## Looking through films with (110) faces for a given ionisation energy

Which of 11 films with (110) faces has an ionisation energy of 9.3 eV, within 0.2 eV? We calculate the ionisation energy for one candidate at a time with HSE06@PBE in GPAW. All structures used here had first been relaxed with PBE. From earlier calculations, the band gap of each candidate is already known, and the table below lists these values.

| candidate | crystal structure | film | band gap (eV) |
|---|---|---|---|
| HfSnS4(110) | Imma | 10.4 Å | 1.878 |
| PbTe(110) | rock salt | 18.6 Å | 1.228 |
| NaCl(110) | rock salt | 6.0 Å | 5.294 |
| NbN(110) | I4_1md | 7.2 Å | 0.451 |
| HfSiO4(110) | I4_1/amd | 11.7 Å | 6.268 |
| SnO2(110) | I-42d | 8.3 Å | 3.122 |
| AgPS3(110) | C2/m | 11.3 Å | 2.662 |
| NbNO(110) | I4_1md | 7.0 Å | 3.327 |
| CsKTe3(110) | Cmc2_1 | 20.8 Å | 1.075 |
| MgSiN2(110) | I-42d | 6.5 Å | 3.566 |
| KCl(110) | CsCl type | 8.1 Å | 5.359 |

Earlier results for films with (110) faces show that those with a larger band gap mostly have a higher ionisation energy, and we use this to guide the choice. The first candidate is PbTe(110), and its ionisation energy comes out as 5.1 eV. To bring the result up, we choose KCl(110), whose band gap is larger at 5.359 eV. The calculation gives 6.5 eV. Too low, so we move to a larger band gap and try HfSiO4(110) (6.268 eV). Its result is 9.2 eV. This is the crystal we were looking for, and the search ends here.